The task is to find the biaxial strain in the (100) plane that gives PtSnS4 (C2/m) a density of 5.93 g/cm³, to within 0.01 g/cm³. The density is calculated with PBE+D3(BJ) in VASP. Runs are possible at -2, -1, 0, +1 and +2 % and at no other setting.

The first run, at 0 %, gives 5.98 g/cm³. At this stage the value is too high. Because stretching a crystal usually lowers its density, the search moves to +1 %. The result is 5.95 g/cm³. The last two runs define a straight line. It meets the target at roughly +1.7 %, so the next run is at +2 %. The value is 5.93 g/cm³. This lies within the tolerance. The search ends here.